We want the pressure of GeSe (rock salt) to come to -1.7 GPa, give or take 0.3 GPa, by changing the volume per atom. Each run is a calculation with PBE+D3(BJ) in the unnamed plane-wave code. Only the following settings are available for runs: 19.816, 21.776, 22.151 and 22.431 Å³.

A first calculation at 22.151 Å³ yields -1.0 GPa.

At this stage the value is too high. Physics helps with the next step: a smaller volume means a higher pressure. We therefore choose 22.431 Å³, which gives -1.7 GPa. This result is close enough to the target of -1.7 GPa, and we stop here after two runs.